This page tracks a search through 13 crystals that contain tin for a band gap of 0.63 eV within 0.10 eV, with each candidate calculated separately in VASP 6.6.1 at the SCAN level. The geometries were taken from an earlier relaxation with PBEsol.

Below, each candidate is shown with its mean atomic mass, known beforehand.

```json
[
  {"candidate": "Si5SnC6", "structure": "P3m1", "mean atomic mass (u)": 27.60},
  {"candidate": "CaSn2PbO6", "structure": "P4/mmm", "mean atomic mass (u)": 58.07},
  {"candidate": "ZrSnS4", "structure": "Cmmm", "mean atomic mass (u)": 56.36},
  {"candidate": "Si6GeSn4C", "structure": "P-4m2", "mean atomic mass (u)": 60.67},
  {"candidate": "Ti4Sn2CN", "structure": "P-3m1", "mean atomic mass (u)": 56.86},
  {"candidate": "KRuSn2O6", "structure": "P4/mmm", "mean atomic mass (u)": 47.36},
  {"candidate": "ZnSnTe2", "structure": "P4/mmm", "mean atomic mass (u)": 109.82},
  {"candidate": "Zr2HfSnO8", "structure": "Amm2", "mean atomic mass (u)": 50.64},
  {"candidate": "GeSnO4", "structure": "P6_3", "mean atomic mass (u)": 42.56},
  {"candidate": "CdAu2Sn", "structure": "F-43m", "mean atomic mass (u)": 156.26},
  {"candidate": "HfSnO4", "structure": "P-4m2", "mean atomic mass (u)": 60.20},
  {"candidate": "Si5Ge2Sn3", "structure": "Cm", "mean atomic mass (u)": 64.18},
  {"candidate": "Si14SnC", "structure": "P-42m", "mean atomic mass (u)": 32.74}
]
```

To pick candidates, we rely on what earlier results for crystals that contain tin show: those with a higher mean atomic mass mostly have a smaller band gap.

1. The search begins with Si6GeSn4C, at 0.00 eV.
2. Below target. A candidate with a lower mean atomic mass is taken: GeSnO4, mean atomic mass = 42.56 u, giving 3.00 eV.
3. Fitting a straight line through the two most recent results gives a mean atomic mass of about 56.87 u, and the nearest remaining candidate, Ti4Sn2CN at 56.86 u, yields 0.00 eV.
4. The linear estimate from the last two results is a mean atomic mass of about 53.86 u, so we take ZrSnS4, whose mean atomic mass of 56.36 u is nearest among those left. It gives 0.00 eV.
5. Because the result is too low, we choose KRuSn2O6 next, whose mean atomic mass of 47.36 u is lower. Its value is 0.31 eV.

The search is closed without a match. In the course of five runs, the computed results and the search rule together indicated that the crystal we want should have a mean atomic mass between 42.56 u and 47.36 u, yet none of the candidates still left to try has a mean atomic mass in that span. The closest we came was with KRuSn2O6, at 0.31 eV.